Among 12 crystals of space group Pmmm that contain platinum, the question is which has a volume per atom of 15.040 Å³, within 0.100 Å³. To answer it, candidates are calculated in turn with PBE in the unnamed code.

For all candidates the mean atomic mass is known beforehand. The table below gives it.

| candidate | mean atomic mass (u) |
|---|---|
| Ni2PdPt | 104.72 |
| CoAgPdPt | 117.08 |
| Fe5Ni4Pt | 70.91 |
| NiPtW2 | 155.36 |
| Zn2NiPt | 96.13 |
| CoPdPtRu | 115.38 |
| CoNiPdPt | 104.78 |
| Fe3Co4Pt5 | 114.89 |
| Fe2PdPt | 103.30 |
| MnCoPdPt | 103.84 |
| Fe2Ni5Pt | 75.03 |
| FeCoNi2Pd2Pt2 | 104.40 |

Within crystals of space group Pmmm that contain platinum, the volume per atom has mostly been larger where the mean atomic mass is higher, according to earlier results. This rule, limited to crystals of space group Pmmm that contain platinum, steers the choice of candidates.

For Ni2PdPt, the first candidate, the calculated volume per atom is 13.341 Å³. That is too low, so the next candidate has a higher mean atomic mass: CoAgPdPt, with 117.08 u. It gives 15.084 Å³. The search ends with this crystal, after two runs.